## Adjusting biaxial strain in the (001) plane to reach a target density for TaWMo2P4 (Pmm2)

The aim is to find the biaxial strain in the (001) plane at which the density of TaWMo2P4 (Pmm2) reaches 9.511 g/cm³, within 0.020 g/cm³. This is determined with r2SCAN calculations in VASP. Runs are available at -1.6, -0.8, 0, +0.8 and +1.6 % and at no intermediate or further settings.

At +1.6 %, the first calculation gives 9.372 g/cm³. Because stretching a crystal usually lowers its density, a value that is too low indicates which side to search. The next setting was +0.8 %, and the result was 9.463 g/cm³. The direction was right, but a larger step is needed. At 0 %, the result is 9.555 g/cm³. The search ends without a setting that fits. Between 0 % and +0.8 %, two neighbouring settings, the result passes 9.511 g/cm³, yet neither is close enough. The best is 0 % at 9.555 g/cm³. Interpolating linearly gives about +0.38 % for the target.